### The lattice parameter c of AlInO3 (P6_3/mmc) as a function of pressure

The question here is which pressure gives AlInO3 (P6_3/mmc) a lattice parameter c of 11.893 Å, within 0.006 Å, and we settled it with PBEsol calculations in VASP. The available runs are restricted to 0, 1.5, 3 and 4.5 GPa, and intermediate settings were not computed.

The search began at 0 GPa, where the value is 11.906 Å. Given that pressure usually shortens the lattice parameters, a value that is too high points toward 3 GPa, and the run there gave 11.849 Å. Since the results at 0 GPa and 3 GPa bracket the target, the next run was at 1.5 GPa, in between. It gives 11.877 Å. The search ends without a match. The settings 0 GPa and 1.5 GPa are neighbours, and the target of 11.893 Å falls between their results, yet both miss the tolerance. The closest result, 11.906 Å, comes from 0 GPa. Interpolating linearly between the two suggests about 0.7 GPa.